We searched among 10 crystals of space group R3m for one with an elastic constant C13 of 43.80 GPa, within 1.00 GPa, calculating the elastic constant C13 with PET-OMAD-S in UPET for one candidate at a time.

The following table gives, for each candidate, the volume per atom known from earlier calculations.

```
candidate    volume per atom (Å³)
Si3Sn2Pb3                   30.80
CaSnPN                      17.11
Li4AlAu2Pb                  16.27
Al5Sb4P                     27.23
Ga5Sb4P                     26.73
TiVMoC2                     10.89
Cd2Hg2Te3Se                 32.95
In5Sb4P                     32.64
Ga2In3Sb4P                  30.18
MgReAs2                     23.28
```

Among crystals of space group R3m, earlier results indicate that a larger volume per atom is mostly accompanied by a lower elastic constant C13. This relation was used to select the next candidate. We began with Ga2In3Sb4P, for which the calculation yields 26.14 GPa. The value falls short of the target, and we therefore selected Ga5Sb4P, whose volume per atom of 26.73 Å³ is smaller. Its calculation gives 28.08 GPa. As the value lies below the target, the search continued with CaSnPN, which has a smaller volume per atom of 17.11 Å³ and gives 55.86 GPa. Going by a linear estimate through the last two results, the target lies at a volume per atom near 21.29 Å³. Among the remaining crystals, MgReAs2 is closest with 23.28 Å³, and it gives 43.30 GPa. This crystal is therefore the one sought, and the search ended after four runs.